Selecting one of the crystals of three elements by its mean nearest-neighbour distance

The question here is which of 13 crystals of three elements has a mean nearest-neighbour distance of 2.918 Å, to within 0.030 Å. I calculated the mean nearest-neighbour distance of the candidates one after another with PBEsol, using GPAW.

I list below the mean atomic mass of each candidate, which is known in advance.

| candidate | structure | mean atomic mass (u) |
|---|---|---|
| Ga2BAs3 | Cmc2_1 | 62.5 |
| NaLiCl2 | Amm2 | 25.2 |
| SrAl2Ga2 | C2/m | 56.2 |
| KBiS2 | R-3m | 78.0 |
| Ge3Te2Se | P-3m1 | 92.0 |
| BaTiS3 | P6_3/mmc | 56.3 |
| NaCoO2 | R-3m | 28.5 |
| AlGaRu | Fdd2 | 65.9 |
| CrFe2Si | Heusler | 47.9 |
| Cs2SnBr6 | Fm-3m | 96.0 |
| ScInN2 | P4/mmm | 46.9 |
| CdSnAs2 | R-3m | 95.2 |
| Rb2VF6 | Fm-3m | 37.3 |

Within crystals of three elements, earlier calculations show that the mean nearest-neighbour distance mostly rises together with the mean atomic mass, such that a higher mean atomic mass means a larger mean nearest-neighbour distance. The search followed this trend.

I began with Rb2VF6 and found a mean nearest-neighbour distance of 2.113 Å. Since the result is below the target, the next candidate was Cs2SnBr6, with a higher mean atomic mass of 96.0 u. This gave 2.889 Å. This matches the target of 2.918 Å within the tolerance, so the search ended here after two runs.